Which of 11 crystals of four elements has a volume per atom of 29.0 Å³, within 0.5 Å³? We calculate the volume per atom for one candidate at a time, using MACE-MPA-0 in MACE 0.3.16.

The mean atomic mass is already known for every candidate. It is listed below.

```
candidate             mean atomic mass (u)
CaCoNiSb2 (I-4m2)                     80.2
Sr2HfSiO6 (Fm-3m)                     47.8
Na2TaNbO6 (P4mm)                      41.6
Cd4SiSnO8 (P2/m)                      51.7
YPbPTe (P4/mmm)                      113.7
MgNiPI (Pmm2)                         60.2
CoNi5Pd2Si8 (Pm)                      49.4
Ba4Sn5PbO15 (P4/mmm)                  63.6
Ga2In2AsP3 (R3m)                      67.1
ZrTiSeS3 (Amm2)                       52.4
ScHfAlGa (Imma)                       80.0
```

We can make use of earlier results for crystals of four elements. In those, the mean atomic mass and the volume per atom mostly rise together, so a higher mean atomic mass points to a larger volume per atom. We begin with Na2TaNbO6. Its volume per atom comes out as 12.9 Å³. The result falls short of the target. So we look for a higher mean atomic mass and take ScHfAlGa, with 80.0 u. Its result is 18.6 Å³. The value is below the target. We therefore choose YPbPTe, which has a higher mean atomic mass of 113.7 u, and obtain 28.9 Å³. The result lies within the tolerance, so we have found the crystal we wanted after three runs.